# Biaxial strain in the (0001) plane required for a chosen density in TiS2 (P-3m1)

Using CP2K at the LDA level, we searched for the biaxial strain in the (0001) plane giving TiS2 (P-3m1) a density of 3.536 g/cm³, within 0.008 g/cm³. Only 0, +1, +2 and +3 % can be used as settings for the runs.

A first calculation at 0 % yields 3.591 g/cm³.

The value so far is too high. Since stretching a crystal usually lowers its density, the next run uses +1 %, which gives 3.536 g/cm³. That is within the tolerance of the target, so the search stops here.